# On the pressure required for a given volume per atom in Ru (hcp)

The aim is to find the pressure at which Ru (hcp) has a volume per atom of 13.55 Å³, to within 0.02 Å³. Calculations were carried out with PBE in ABINIT 10.8.3. Only the following settings can be computed: 0, 2.5, 5 and 10 GPa.

A first calculation at 0 GPa gives a value of 13.77 Å³. So far the value is too high. It is known that pressure lowers the volume per atom. The search therefore continues with 5 GPa, and the result is 13.55 Å³. As this lies within the tolerance around the target value, 13.55 Å³, the search stops here after two runs.